Searching films with (110) faces for a given surface energy

Here the goal is a surface energy of 1.28 J/m², to within 0.06 J/m², among 11 films with (110) faces. I did the calculations one by one with PET-OMAD-S+D3(BJ) in UPET. The table below lists the mean nearest-neighbour distance of every candidate, as known from earlier calculations.

```
candidate     crystal structure    film  mean nearest-neighbour distance (Å)
ZnBeTe2(110)              I-42d   8.3 Å                               2.4301
NbAs(110)                I4_1md   7.3 Å                               2.5265
TaAlO4(110)                C2/m   3.6 Å                               1.8397
NaLiCl2(110)             P4/mmm   5.4 Å                               2.5097
NaBr(110)             rock salt  12.6 Å                               2.8661
ScAlN2(110)              P4/mmm   8.5 Å                               2.0559
BAs(110)            zinc blende  15.3 Å                               2.0351
CdTe(110)           zinc blende  11.5 Å                               2.7542
AgGaS2(110)               I-42d   8.0 Å                               2.2853
AgCl(110)             rock salt   3.9 Å                               2.5420
HfO2(110)                Pca2_1   3.6 Å                               1.9686
```

I chose the next candidate using a trend from earlier results: for films with (110) faces, a larger mean nearest-neighbour distance mostly means a lower surface energy.

I started with AgCl(110), which gives 0.57 J/m². The value is too low, so AgGaS2(110) is tried next for its smaller mean nearest-neighbour distance of 2.2853 Å. It gives 0.68 J/m². To bring the value up, BAs(110) is chosen for its smaller mean nearest-neighbour distance (2.0351 Å). Result: 2.06 J/m². Linearly, the last two results point to a mean nearest-neighbour distance of about 2.1765 Å. The nearest remaining crystal is ScAlN2(110) with 2.0559 Å. It comes out at 1.78 J/m². I'm wrapping this up after four runs without finding a suitable crystal. The results and the search rule both put the mean nearest-neighbour distance I need between 2.0559 Å and 2.2853 Å, with 1.28 J/m² as the goal. Of the remaining candidates, none lies in that interval. The best I have is ScAlN2(110), which came out at 1.78 J/m².